## Selecting from crystals that contain strontium by effective hole mass

With r2SCAN in the unnamed code, the effective hole mass of 9 crystals that contain strontium is calculated in turn to find one within 0.04 mₑ of 1.01 mₑ. These calculations use structures previously relaxed with PBE. Earlier calculations give the band gap of each candidate:

| candidate | structure | band gap (eV) |
|---|---|---|
| SrY4PbO8 | Amm2 | 3.4 |
| Sr2TaSbO6 | I4/m | 2.1 |
| Sr2ZrTiO6 | P4/mmm | 2.2 |
| SrAg4PbO4 | C2 | 2.1 |
| SrTi2SnO6 | R32 | 1.5 |
| SrSc4PbO8 | Amm2 | 2.8 |
| Sr2ZrSnO6 | P4/mmm | 3.1 |
| Sr2ZrHfO6 | I4/m | 4.4 |
| SrPbBi4O8 | Amm2 | 1.3 |

In earlier results for crystals that contain strontium, band gap and effective hole mass mostly rise together, a larger band gap coming with a larger effective hole mass. The next candidate is chosen accordingly. The first candidate is SrSc4PbO8, with an effective hole mass of 1.75 mₑ. The value is too high, so SrPbBi4O8 is tried next for its smaller band gap of 1.3 eV. It gives 1.02 mₑ. That meets the target of 1.01 mₑ, and the search stops after two runs.